**Tuning the density of GaCuS2 (P3m1) by biaxial strain in the (0001) plane**

The aim of this series is to determine at which biaxial strain in the (0001) plane the density of GaCuS2 (P3m1) reaches 4.307 g/cm³, within 0.010 g/cm³. Calculations with PBEsol in GPAW are used to answer this. Only the settings -2, -1, 0, +1 and +2 % are open to calculation in the present work.

The initial run was made at 0 % and produced 4.364 g/cm³.

The value obtained so far is too high. Since stretching a crystal usually lowers its density, the next run was made at +1 %, which gives 4.304 g/cm³.

This lies within the tolerance of the target, and the search is concluded after two runs.

Between the runs, an interpolation places the exact value of 4.307 g/cm³ at about +0.95 %.